Al2Pt (antifluorite): setting the product of resistivity and mean free path through the choice of biaxial strain in the (110) plane

Which biaxial strain in the (110) plane brings the product of resistivity and mean free path of Al2Pt (antifluorite) to 8.32 ×10⁻¹⁶ Ω m², within 0.02 ×10⁻¹⁶ Ω m²? Calculations with PBEsol in the unnamed plane-wave code can answer this. The available settings are limited to 0, +1.5, +3 and +4.5 %, so the answer has to be taken from among these.

At +4.5 %, the calculation gives 8.50 ×10⁻¹⁶ Ω m². An extreme setting was used first, and the value it produced is too high. The remaining options are all on one side, so the next run is at +1.5 %, with the result 8.18 ×10⁻¹⁶ Ω m². Linearly, the target would be reached at about +2.8 %. The nearest setting available is +3 %, and it yields 8.31 ×10⁻¹⁶ Ω m². This agrees with 8.32 ×10⁻¹⁶ Ω m² within the tolerance, so no further runs are needed.

The table that follows lists each of the runs described above, in the order in which they were carried out.

```
strain (%)  resistivity × mean free path (×10⁻¹⁶ Ω m²)
4.5                                               8.50
1.5                                               8.18
3                                                 8.31
```